The aim here is an in-plane stress of 9.10 GPa for CrPtO2 (C2/m), to within 1.00 GPa, by adjusting the biaxial strain in the (010) plane. Each trial is a calculation with PBEsol in the unnamed plane-wave code. The calculations can only be carried out at a fixed set of settings, namely -2, -1, +1 and +2 %.

We begin at -1 %, which gives -4.93 GPa.

The value so far is too low. Since more stretching needs more tensile stress, the next setting to try is +2 %, on the side this points to. It gives 9.37 GPa.

With this, the target of 9.10 GPa is met within the tolerance, and no further runs are needed.

Interpolated between the runs, the point of exactly 9.10 GPa lies near +1.94 %.